## Screening films with (10-10) faces for a chosen surface energy

Our task is to find, among 12 films with (10-10) faces, a crystal with a surface energy of 0.471 J/m², within 0.090 J/m². Each candidate is calculated in turn with PET-MAD-S 1.6, using UPET.

The table below gives the mean nearest-neighbour distance of every candidate, taken from earlier calculations.

```
candidate          crystal structure    film  mean nearest-neighbour distance (Å)
RhPb(10-10)                   P6/mmm  16.4 Å                                 2.76
SrMg2(10-10)                P6_3/mmc  11.1 Å                                 3.32
HfTi2N3(10-10)                 P-3m1   8.0 Å                                 2.03
PtAs(10-10)                NiAs type   6.7 Å                                 2.55
CdTe(10-10)                 wurtzite  11.9 Å                                 2.79
TaNb2N3(10-10)                   R32   8.8 Å                                 2.14
GaN(10-10)                  wurtzite   5.5 Å                                 1.84
MgZnSe2(10-10)                P6_3mc   7.2 Å                                 2.43
MgAl2AgAu2(10-10)              P-3m1  11.6 Å                                 2.64
WN(10-10)                   wurtzite   5.0 Å                                 1.90
NbN(10-10)                 NiAs type   5.2 Å                                 2.12
Ba4CdHgSn2(10-10)               R-3m   6.9 Å                                 3.39
```

Since earlier results for films with (10-10) faces mostly pair a larger mean nearest-neighbour distance with a lower surface energy, we can use the mean nearest-neighbour distance to steer the search among these candidates.

Our first choice is PtAs(10-10), for which we obtain 0.656 J/m².

This is too high, so a crystal with a larger mean nearest-neighbour distance is chosen next: RhPb(10-10), with a mean nearest-neighbour distance of 2.76 Å. It gives 1.125 J/m².

Contrary to the rule of thumb, RhPb(10-10) took us further from the target, which shows that the mean nearest-neighbour distance does not decide everything. The search goes on. Since the result is too high, SrMg2(10-10) comes next. Its mean nearest-neighbour distance of 3.32 Å is larger. The calculation gives 0.577 J/m².

As the last result is too high, we pick Ba4CdHgSn2(10-10), whose mean nearest-neighbour distance of 3.39 Å is larger, and find 0.522 J/m².

Since this is within the tolerance of the target, this crystal is the one we were looking for.